To find the thickness of a film with (010) faces at which the electron affinity of MgZn2CdS4 (Cm) comes to 3.45 eV within 0.01 eV, we ran r2SCAN calculations in VASP. Calculations could be set up at 3.9, 5.9, 7.8 and 9.8 Å and at no other settings.

The search began at 9.8 Å. The result was 3.47 eV. After the first run at the end of the range gave too high a value, the only settings left were on one side of it. We ran 7.8 Å next. The result was 3.45 eV. That result met the target of 3.45 eV, and no further runs were made.